Matching a wanted band gap within crystals of space group P3m1 that contain sulfur

There are 13 crystals of space group P3m1 that contain sulfur to choose from. We want a band gap of 1.064 eV, with a tolerance of 0.080 eV. VASP computes one candidate at a time with r2SCAN+rVV10. The structures used here come from a relaxation with r2SCAN.

The following table shows the mean atomic mass for each candidate. These values are known in advance.

```
candidate   mean atomic mass (u)
ZrHfTiS6                   56.66
Cd4TeSe2S                  95.91
ZnCdSeS                    72.21
MgZn7Se2S6                 52.02
Cd3Te2S                   104.08
ZnPbSeS                    95.90
ZnCd2HgS4                  77.38
Zn3Te2S                    80.57
CdPbSeS                   107.66
Zr2HfPb3S9                 84.74
MgZnSeS                    50.18
MgBeHgS3                   55.01
Hg3Te2S                   148.17
```

Among crystals of space group P3m1 that contain sulfur, a higher mean atomic mass mostly goes with a smaller band gap. Earlier results show this. We use it to pick the next candidate.

1. First candidate: CdPbSeS, with a band gap of 0.790 eV.
2. The result lies below the target. So we move to a lower mean atomic mass. Cd4TeSe2S, with 95.91 u, gives 0.413 eV.
3. Cd4TeSe2S did not behave as expected. Its value moved away from the target. The mean atomic mass alone does not decide the result. We continue. To raise the result, a candidate with a lower mean atomic mass is needed, and ZnCd2HgS4 (77.38 u) is calculated next, giving 1.011 eV.

The result meets 1.064 eV. So this crystal is the answer.